# SiO2 (P4_12_12): the pressure for a given minimum direct gap

At which pressure does the minimum direct gap of SiO2 (P4_12_12) reach 5.716 eV, within 0.010 eV? Calculations with PBEsol in VASP answer this. Results can be obtained at 0, 1.5, 3 and 6 GPa only.

A first calculation at 6 GPa yields 5.772 eV. The first run used a setting at one end of the range. Its value was too high. Only settings on one side remain. The next run uses 1.5 GPa. It gives 5.649 eV.

By a straight line through the last two results, the target lies at about 4.0 GPa. The nearest setting available is 3 GPa. There the result is 5.710 eV. This meets the target of 5.716 eV. The search took three runs.

All runs are listed below in the order they were made.

\begin{tabular}{lr}
\hline
pressure (GPa) & minimum direct gap (eV) \\
\hline
6 & 5.772 \\
1.5 & 5.649 \\
3 & 5.710 \\
\hline
\end{tabular}